This search looks for the pressure at which the mean nearest-neighbour distance of TlCu2Te2 (I4/mmm) comes to 2.817 Å, to within 0.002 Å. PBE calculations, run in VASP 6.6.1. The grid of settings is fixed at 0, 1, 2 and 3 GPa, so every run has to use one of these.

At 0 GPa the result is 2.834 Å.

Current result: too high. Because pressure usually brings the atoms closer together, 2 GPa is the setting to try next. The run gives 2.803 Å.

Drawing a line through the last two results gives about 1.1 GPa. At 1 GPa the result is 2.817 Å.

Close enough to the target of 2.817 Å. Search finished.